**Finding the biaxial strain in the (001) plane at which SiGe2Sn (P-4m2) reaches a target mean nearest-neighbour distance**

At which biaxial strain in the (001) plane does the mean nearest-neighbour distance of SiGe2Sn (P-4m2) reach 2.504 Å, within 0.001 Å? Runs with GFN1-xTB in tblite answer this. Runs are restricted to -1, 0, +1 and +2 %, and the search is confined to these settings.

First, 0 %: the run gives 2.497 Å. It is known that stretching a crystal usually moves its atoms apart. Because the current value is too low, the next run used +2 % and obtained 2.511 Å. A linear estimate puts the target at roughly +1.0 %, so the next run is at +1 %, the closest setting. It gives 2.504 Å. That result is within the tolerance, and the search stops after three runs.

For reference, the runs described so far are listed below in the order of their execution.

| strain (%) | mean nearest-neighbour distance (Å) |
|---|---|
| 0 | 2.497 |
| 2 | 2.511 |
| 1 | 2.504 |